Among 8 bismuth-doped crystals, which has a substitution energy of 2.051 eV, within 0.050 eV? To find out, we calculated the substitution energy of one candidate at a time with PET-OMat-S+D3(BJ) in UPET 0.3.1. For each candidate, the change in volume per atom is already known from earlier calculations, as listed below.

| candidate | crystal structure | defect | change in volume (%) |
|---|---|---|---|
| Al2Ga4Sb5As | P3m1 | Bi-doped, cell of 48 atoms | 0.4 |
| Cu2ZnSnS4 | I-42m | Bi-doped, cell of 32 atoms | 1.4 |
| WSe2 | P6_3/mmc | Bi-doped, +2.4% biaxial strain in the (0001) plane, cell of 24 atoms | 1.7 |
| Mo2TeS3 | P3m1 | Bi-doped, cell of 24 atoms | 0.3 |
| Si3Ge3N8 | P-6 | Bi-doped, cell of 28 atoms | 3.7 |
| WMoSeS3 | P3m1 | Bi-doped, cell of 36 atoms | 1.2 |
| In2SeS | P-6m2 | Bi-doped, cell of 32 atoms | 1.9 |
| SnSeS | P3m1 | Bi-doped, −1.2% biaxial strain in the (0001) plane, cell of 27 atoms | 0.9 |

In earlier results for bismuth-doped crystals, the change in volume per atom and the substitution energy mostly rise together, so that a larger change in volume per atom goes with a higher substitution energy. We use this to pick candidates. The first candidate is Bi-doped Mo2TeS3, whose substitution energy comes out as 0.811 eV. The result falls short of the target, which points to a crystal with a larger change in volume per atom. For Bi-doped WMoSeS3, with 1.2 %, the value is 1.631 eV. The linear estimate based on the last two results is a change in volume per atom of about 1.7 %. We therefore calculated Bi-doped WSe2, whose change in volume per atom of 1.7 % is the closest among those left, and obtained 1.904 eV. Fitting a straight line to the last two results gives a change in volume per atom of about 2.0 % for the target. The next candidate is Bi-doped In2SeS (1.9 %), the nearest one remaining, which gives 2.085 eV. That matches the target of 2.051 eV, so this is the crystal sought, found after four runs.